At what shear strain between [110] and [001] would the mean nearest-neighbour distance of Sn (diamond) reach 2.8426 Å, within 0.0010 Å? Calculations with TPSS in VASP were used to find out. Only a fixed set of settings was available for the simulations: 0, +2.25, +4.5 and +6.75 %.

The first run, at 0 %, gave 2.8599 Å. The first run had used the setting at one end of the range, and its value came out too high. That left only settings on one side, so the next run used +4.5 %, which gave 2.8427 Å. The value was within the tolerance of the target, which ended the search after two runs.